For GeSn2Te2Se (P-3m1), we seek the biaxial strain in the (0001) plane that brings the volume per atom to 27.06 Å³, allowing a deviation of 0.04 Å³. The values come from GPAW calculations with PBEsol. Calculations are available at -1.6, -0.8, 0, +0.8 and +1.6 % and at no other settings.

The search opens with a run at 0 %, which gives 27.48 Å³. The value so far is too high. Since stretching a crystal usually gives it more volume, the next setting is -1.6 %, which gives 27.06 Å³. This lies within the tolerance of the target, and the search ends after two runs.